Calculations with PET-MAD-S 1.6 in UPET 0.3.1 are used to find the share of Au replaced by Pd at which Au (fcc) has a volume per atom of 16.3 Å³, to within 0.1 Å³. The choice is limited to 0, 25, 50, 75 and 100 %, because runs were possible only at these settings.

We start at 100 %, which gives 14.9 Å³.

With the first run at the limit of the range and its value too low, only the settings on the far side were left to try. 50 % came next and gave 16.3 Å³. The result lies close enough to 16.3 Å³ to count as a match, and the search stopped here.